We want a density of 5.27 g/cm³ for SiGeO4 (Cmmm), within 0.01 g/cm³. The setting to change is the biaxial strain in the (001) plane. All runs are rigid-ion Morse calculations in LAMMPS. The choice is limited to -2, -1, 0, +1 and +2 %. A run at a setting in between is not possible.

We begin with 0 % and obtain 5.14 g/cm³. So far the result is too low. Because stretching a crystal usually lowers its density, the next setting is -1 %. It gives 5.21 g/cm³.

By a straight line through the last two runs, the target lies near -1.9 %. The nearest setting is -2 %. It yields 5.27 g/cm³. This meets the target. The search is over after three runs.